**Tuning the band gap of Sn2TeS (single layer) by biaxial strain in its plane**

For Sn2TeS (single layer), the biaxial strain in its plane is sought at which the band gap equals 0.735 eV to within 0.010 eV. The runs are done with PBE in VASP 6.6.1. The available settings are limited to 0, +1, +2 and +4 %.

The search starts at 0 %, which gives 0.593 eV. With the extreme setting, the first result was too low. The search therefore continued on the one remaining side with +2 %, which gave 0.776 eV. With the target between the values at 0 % and +2 %, the run at +1 % comes next and gives 0.713 eV. The search ends without a match. The target of 0.735 eV lies between the results for +1 % and +2 %, which are adjacent settings. Neither is within the tolerance. The nearer one is +1 %, with 0.713 eV, and linear interpolation puts the target at about +1.3 %.